**Matching a wanted strain normal to the plane in SiO2 (rutile) by changing the biaxial strain in the (100) plane**

You want to know what biaxial strain in the (100) plane brings the strain normal to the plane of SiO2 (rutile) to -1.67 %, give or take 0.20 %. I find out with non-SCC DFTB in DFTB+. Keep in mind that the setup allows -1.6, -0.8, +0.8 and +1.6 % and nothing else.

At +0.8 %, the first run comes out at -0.85 %. The value so far is too high. Since a crystal that is stretched in a plane usually gets thinner across it, I move to +1.6 %, which gives -1.68 %.

This lies within the tolerance, so I stop the search. Interpolating between the runs, exactly -1.67 % would come at about +1.590 %.